We look for the biaxial strain in the (001) plane that brings the density of BaSrIrO4 (I4mm) to 7.73 g/cm³, to within 0.01 g/cm³, with SevenNet-0 calculations run in SevenNet 0.13.0. Calculations are limited to the settings -3, -2, -1 and 0 %.

We start at 0 % and obtain 7.55 g/cm³. The value so far is too low. Since stretching a crystal usually lowers its density, the next setting is -2 %, which gives 7.73 g/cm³. The result is close enough to 7.73 g/cm³, and the search ends here.